AlAs (zinc blende): steering its band gap with the thickness of a film with (110) faces

Calculations with GLLB-SC in GPAW are used to find the thickness of a film with (110) faces at which the band gap of AlAs (zinc blende) comes to 2.348 eV, within 0.070 eV. The structures themselves come from an earlier relaxation with r2SCAN. The available runs cover 4, 8, 12 and 16.1 Å and nothing in between.

The search opens at 16.1 Å, where the result is 2.071 eV. The search began at one boundary of the settings, where the value proved too low. Moving to the only side left, it tries 12 Å and finds 2.085 eV. The last step was in the right direction but too small. Pushing on to 8 Å gives 2.323 eV. The value meets the target of 2.348 eV within the tolerance. The search is complete after three runs.